Search for the strain along [111] under uniaxial stress that brings the volume per atom of Ni2AgSn (Heusler) to 13.887 Å³, within 0.020 Å³. The values are calculated with PBEsol in GPAW. Runs can be made only at -3, -1.5, 0, +1.5 and +3 %. Settings in between cannot be run.

A first calculation at 0 % yields 14.088 Å³. Because stretching a crystal usually gives it more volume and the current value is too high, the next setting to try is -1.5 %. This yields 13.995 Å³. Draw a straight line through the last two results. It meets the target at roughly -3.2 %. Next run: -3 %, giving 13.900 Å³. That meets the tolerance, and the search stops after three runs.